A beginner's guide to choosing among single layers by electron affinity

The task is to pick, from 13 single layers, the one whose electron affinity is 6.145 eV within 0.060 eV. We work through the candidates one by one, using PBE in Quantum ESPRESSO. The structures used here were relaxed beforehand with PBEsol, another method.

Before we start, it helps to look at the band gap of each candidate, which is known from earlier calculations.

\begin{tabular}{lr}
\hline
candidate & band gap (eV) \\
\hline
RbI & 4.0 \\
HfSnS4 & 0.4 \\
MoTeSe & 1.2 \\
InTe & 1.7 \\
Ge2IBr3 & 2.1 \\
CaZnBr4 & 3.5 \\
SnAsSe3 & 0.7 \\
Zr2Se3S & 0.4 \\
BiSbTe3 & 0.8 \\
GeBr2 & 2.3 \\
HgPSe2S & 1.5 \\
PdPtSe2S2 & 1.3 \\
Sn3S2O4 & 2.8 \\
\hline
\end{tabular}

When we look at earlier results for single layers, a larger band gap tends to go with a smaller electron affinity. That gives us a sensible way to choose.

We start with BiSbTe3. The calculation gives 4.312 eV. To bring the value up toward the target, we try HfSnS4, with a smaller band gap of 0.4 eV. The result is 6.180 eV. We are now close enough to the target of 6.145 eV, and this crystal is the one we wanted.